This section searches 14 crystals of space group F-43m for one with a mean nearest-neighbour distance of 1.94 Å. A deviation of 0.02 Å is allowed. Each candidate is calculated separately with AM05 in VASP 6.6.1. Each candidate has a known mean atomic mass. These values are given below.

| candidate | mean atomic mass (u) |
|---|---|
| TiAlWMo | 88.7 |
| AlAgPtRu | 107.8 |
| CsLiCrO4 | 36.5 |
| Fe2CoGe | 60.8 |
| Be4GaRe | 48.7 |
| MnNiAgGe | 73.5 |
| MnAgPtGe | 107.6 |
| ZrGaIr4 | 155.0 |
| TiAlCuIr | 82.7 |
| MnFeAgGe | 72.8 |
| TiTaAlW | 109.9 |
| TiAlCuPt | 83.4 |
| Zn4GaRe | 86.2 |
| AlNiAgPt | 97.2 |

We use a trend to guide the search. For crystals of space group F-43m, earlier results link a higher mean atomic mass to a larger mean nearest-neighbour distance in most cases. First, MnAgPtGe is calculated. The result is 2.70 Å. The last result is above the target. So I looked for a lower mean atomic mass. CsLiCrO4 has a mean atomic mass of 36.5 u and gives 1.94 Å. The target of 1.94 Å is met within the tolerance. The search over crystals took two runs.